**Screening of films that contain yttrium for a target ionisation energy**

The objective was an ionisation energy of 3.9 eV, within 0.1 eV, from one of 11 films that contain yttrium. Candidates were calculated one after another in GPAW with HSE06@PBE. The crystal structures had been relaxed with r2SCAN beforehand.

Earlier calculations had given the following values of band gap for the candidates.

```
candidate	crystal structure	film	band gap (eV)
YTeCl(11-20)	P6_3mc	6.4 Å	2.60
YClO(100)	P4/nmm	5.8 Å	5.37
LaYO3(10-10)	R32	3.5 Å	4.58
YTlS2(11-20)	R-3m	4.0 Å	3.37
YGaIn2N4(010)	Cm	3.6 Å	2.50
YOF(100)	P4/nmm	9.5 Å	5.10
CsYHgSe3(110)	Cmcm	4.1 Å	2.80
LuYO3(11-20)	P3m1	5.5 Å	3.73
NaYS2(11-20)	R-3m	9.8 Å	3.04
YNbO4(010)	C2/c	16.4 Å	5.43
YN(001)	rock salt	14.6 Å	1.33
```

For films that contain yttrium, earlier results indicated that the ionisation energy was mostly higher where the band gap was larger. The search made use of this.

YTeCl(11-20) was calculated first. Its ionisation energy came out at 5.4 eV. The value was above the target. YN(001) followed, with a smaller band gap of 1.33 eV, and yielded 3.9 eV. The result met the target of 3.9 eV within the tolerance, so this was the crystal being sought.